How the uniaxial stress of Fe3Co3Ni4 (P4mm) responds to strain along [001] under uniaxial stress

We seek the strain along [001] under uniaxial stress for which the uniaxial stress of Fe3Co3Ni4 (P4mm) equals 2.2 GPa within 0.4 GPa. The calculations are done with MEAM using LAMMPS. The set of possible settings was limited to -2, -1, +1 and +2 %.

The starting point is -1 %. It gives -2.2 GPa. The result so far is too low. It is known that more stretching needs more tensile stress. The next run therefore uses +2 %. It gives 4.3 GPa. A linear estimate from the last two points puts the target near +1.0 %. We run at +1 %, the closest setting available. The result is 2.2 GPa. The result is within the tolerance. No further runs are needed.